**Finding the biaxial strain in the (001) plane at which Zr2HfN3 (P2/m) reaches a wanted strain normal to the plane**

At which biaxial strain in the (001) plane does the strain normal to the plane of Zr2HfN3 (P2/m) reach -1.8 %, within 0.2 %? We answer this with SevenNet-0 calculations in SevenNet 0.13.0. Runs can be performed at -1.5, -0.75, +0.75 and +1.5 %, but not at any intermediate setting.

The first calculation, at -1.5 %, yields 1.8 %. So far the value is too high. We know that a crystal that is stretched in a plane usually gets thinner across it, so the search continues with -0.75 % and obtains 0.9 %. Fitting a straight line to the last two runs gives about +1.50 %. Running at +1.5 %, the nearest setting, yields -1.8 %. This lies within the tolerance, which completes the search.